Among 9 crystals of space group I4/mmm, the one sought has an electronic permittivity of 2.8, allowing 0.1. Its electronic permittivity is obtained candidate by candidate with PBEsol in VASP. Each candidate's band gap, taken from earlier calculations, is shown in the following table.

| candidate | band gap (eV) |
|---|---|
| Cs3I2Br | 3.9 |
| Sr2TiO4 | 2.0 |
| Al2O3 | 4.3 |
| BaLi2Ta2O7 | 2.1 |
| SrC2 | 1.4 |
| Rb2Li2Br2O | 2.0 |
| K4IBr2Cl | 3.8 |
| MgC2 | 1.3 |
| Li2SnBr4Cl2 | 1.4 |

In earlier results for crystals of space group I4/mmm, crystals whose band gap is larger mostly had a lower electronic permittivity. The search follows this rule within the family.

The first candidate is Sr2TiO4, with an electronic permittivity of 5.1.

Too high a value calls for a larger band gap. The candidate Cs3I2Br, with 3.9 eV, is calculated next and gives 2.8.

Here the crystal that was looked for is found, and no further candidates are needed.